Locating a crystal with a specified maximum zone-centre phonon frequency without LO shift among crystals that contain phosphorus

Among 10 crystals that contain phosphorus, a crystal with a maximum zone-centre phonon frequency without LO shift of 686.4 cm⁻¹, within 20.0 cm⁻¹, was sought. Candidates were calculated one after another with r2SCAN+D3(BJ) in GPAW 26.7.0.

Earlier calculations had provided the bulk modulus for every candidate. These values are given in the following table.

```
candidate    structure  bulk modulus (GPa)
Al3BAs2P2         P3m1                  93
InP        zinc blende                  71
GaP           wurtzite                  93
LiPSe2            C2/m                  24
PI3               P6_3                   8
NaHgP           P6_3mc                  34
InP           wurtzite                  71
GaBP2            P-4m2                 123
AlGaInP3          P3m1                  84
AlGaSbP           Pmm2                  72
```

The choice was guided by earlier results for crystals that contain phosphorus, in which a higher bulk modulus mostly went with a higher maximum zone-centre phonon frequency without LO shift.

The search began with InP (zinc blende), which gave 301.4 cm⁻¹. The result was too low. A candidate with a higher bulk modulus was therefore chosen, GaBP2 at 123 GPa, and it gave 687.1 cm⁻¹. This was the crystal that had been sought, and the search ended there.